Question: at which share of Cs replaced by Rb does the Debye temperature of CsBaI3 (Pnma) reach 103.91 K, within 1.00 K? Calculations with PET-MAD-S 1.6 in UPET answer it. Only the following settings are available: 25, 50, 75 and 100 %.

First run: 100 %, giving 109.90 K. A value that is too high at an end setting leaves one direction open. The search takes that direction. 75 % gives 108.27 K. A straight line through the last two runs reaches the target at about 8 %. The nearest available setting is 25 %. It gives 101.75 K. From the last two runs, a straight line puts the target at about 42 %. At 50 % the value is 107.37 K. No setting reaches 103.91 K within the tolerance. The two neighbouring settings 25 % and 50 % give results on either side of it. Of these, 25 % is closer, with 101.75 K. Drawing a straight line between the results gives roughly 35 %.